### Point defects in crystals that contain arsenic: a search on change in volume per atom

Target: a change in volume per atom of 1.274 %, within 0.200 %. The candidates are 13 point defects in crystals that contain arsenic. We run PET-MAD-S 1.6 calculations in UPET, one crystal after another. Earlier calculations give the distance to the site's neighbours of each candidate. The table below lists them.

| candidate | crystal structure | defect | mean distance to neighbours (Å) |
|---|---|---|---|
| Al4GaAs5 | Imm2 | 20% Ge | 2.5078 |
| In2SbAs | R3m | Ge-doped, cell of 28 atoms | 2.5942 |
| ScAlInAs3 | P3m1 | 8.33% C | 2.4245 |
| Al2Ga3Sb3As2 | R3m | 16.7% Ge | 2.6979 |
| Al4Ga2AsP5 | Cm | Pb-doped, cell of 36 atoms | 2.6071 |
| Al2SbAs | R3m | Be-doped, cell of 28 atoms | 2.3878 |
| AlAs | wurtzite | Sb-doped, cell of 48 atoms | 2.6028 |
| Ga4InAs5 | R3m | Be-doped, cell of 30 atoms | 2.3048 |
| B2SbAs | R3m | 25% S | 2.1446 |
| Ga3In3As4P2 | C222 | C-doped, cell of 24 atoms | 2.1406 |
| ZrHfSbAs | P6_3mc | Ta-doped, cell of 32 atoms | 2.7664 |
| MgCuAs | P4/nmm | Se-doped, cell of 24 atoms | 2.8146 |
| AlIn2SbAs2 | Imm2 | Sn-doped, cell of 30 atoms | 2.6447 |

In earlier results for point defects in crystals that contain arsenic, candidates whose distance to the site's neighbours is larger mostly have a change in volume per atom that is larger. We rely on this when choosing. Candidate 1 is Al4GaAs5 with 20% Ge. It gives 0.845 %. Too low. We move to a larger distance to the site's neighbours and try Ge-doped In2SbAs (2.5942 Å). The result is -1.584 %. Ge-doped In2SbAs went the wrong way. The distance to the site's neighbours alone does not decide the outcome. Since the value is too low, we look for a larger distance to the site's neighbours. Se-doped MgCuAs has 2.8146 Å. It gives 1.141 %. This crystal matches the target within the tolerance. The search is done.